The question here is which of 13 crystals with the Heusler structure has a lattice parameter a of 5.34 Å, within 0.07 Å. The lattice parameter a is calculated one candidate at a time with MACE-MPA-0 in MACE 0.3.16.

Known values of the mean atomic mass for the candidates are collected in this table.

| candidate | mean atomic mass (u) |
|---|---|
| ZnCo2Ge | 64 |
| TaAlFe2 | 80 |
| MnBe2Co | 33 |
| Co2NiGe | 62 |
| Zn2CuAu | 98 |
| Ga2RhRu | 86 |
| MnPd2Sb | 97 |
| GdLuIn2 | 140 |
| LaAu2Sn | 163 |
| Ca2NdIn | 85 |
| FePd2Pt | 116 |
| HfV2Si | 77 |
| MnRu2Si | 71 |

For crystals with the Heusler structure, previous results indicate that the lattice parameter a is mostly larger where the mean atomic mass is higher. This trend is used to choose candidates.

1. We start with LaAu2Sn, which gives 7.27 Å.
2. Since the value is too high, the next candidate is HfV2Si, with a lower mean atomic mass of 77 u. Its result is 6.20 Å.
3. The result lies above the target. We therefore move to a lower mean atomic mass and calculate MnBe2Co (33 u), which yields 5.32 Å.

The search is complete after three runs, with this crystal as the result.